Here the question is at which share of Al replaced by Pb the lattice parameter b of Al4As3P (Pmm2) comes to 7.970 Å (within 0.010 Å). Calculations with PBEsol in VASP provide the answer. Runs are available at 0, 6.25, 12.5 and 25 % and at no other settings.

A first run at 6.25 % returns 8.026 Å. The value lies above the target. With only one point we cannot tell the direction, so we tried 12.5 % next and obtained 8.105 Å. Following a straight line through the two most recent runs, we expect the target around 1.8 %. At 0 %, the nearest available setting, we obtain 7.966 Å. The result falls within the tolerance, so this setting is the one we keep.